**Selection from crystals that contain indium by band gap**

The search covers 11 crystals that contain indium, with a target band gap of 0.56 eV and a tolerance of 0.09 eV. Calculations are made with WC in GPAW, one candidate at a time. Structures relaxed beforehand with PBEsol were used. For each candidate, the known mean atomic mass is given in the following table.

| candidate | structure | mean atomic mass (u) |
|---|---|---|
| ScGaIn2O6 | R3 | 44.03 |
| InTlBi2 | P3m1 | 184.29 |
| GaIn2As3 | Imm2 | 87.35 |
| LuInCu2 | Heusler | 104.22 |
| AlGaInAs3 | P1 | 72.72 |
| InAsO4 | P3_121 | 42.29 |
| GaInP2 | P3m1 | 61.62 |
| GaInCu2O4 | P-3m1 | 46.95 |
| GaInO3 | R32 | 46.51 |
| Ga5InSb5P | Pmm2 | 91.93 |
| In2BiSb | R3m | 140.09 |

The choice is guided by a trend seen in earlier results for crystals that contain indium: as the mean atomic mass rises, the band gap mostly falls.

The search starts with In2BiSb, for which 0.00 eV is obtained.

The result is too low. LuInCu2, whose mean atomic mass is lower at 104.22 u, follows and gives 0.00 eV.

Since the value is too low, AlGaInAs3 is calculated next for its lower mean atomic mass of 72.72 u. The result is 0.59 eV.

The search among the crystals ends here, since this one fulfils the condition.